The task is to locate the biaxial strain in the (0001) plane at which Ga2TeSe (R3m) reaches a mean nearest-neighbour distance of 2.487 Å, with a tolerance of 0.001 Å. Calculations were done with r2SCAN+D3(BJ) in VASP. Runs are available only at -3.6, -2.4, -1.2 and 0 %.

A first calculation at 0 % returns 2.496 Å. Current result: too high. It is known that stretching a crystal usually moves its atoms apart. That points to −1.2 %, which gives 2.488 Å. That meets the target: at −1.2 %, the result is 2.488 Å, after two runs in total.